**Selecting from crystals of space group I-42d by density**

The question is which of 8 crystals of space group I-42d reaches a density of 5.64 g/cm³, with a tolerance of 0.07 g/cm³. revPBE+D3(BJ) calculations in CP2K 2026.2 test one candidate at a time. The mean atomic mass of each candidate is already known:

```
candidate  mean atomic mass (u)
ZnCdTe2                     108
InCuTe2                     108
GaCuS2                       49
MgGeAs2                      62
GaCuSe2                      73
ZnGeP2                       50
GeO2                         35
GaCuTe2                      97
```

Earlier results for crystals of space group I-42d show that those with a higher mean atomic mass mostly have a higher density, and this guides the choice.

First up is GaCuTe2, with a result of 5.98 g/cm³.

Since the value is too high, GaCuSe2 follows, with its lower mean atomic mass of 73 u. The result is 5.62 g/cm³.

It is therefore the crystal that was sought, and no further candidates need checking.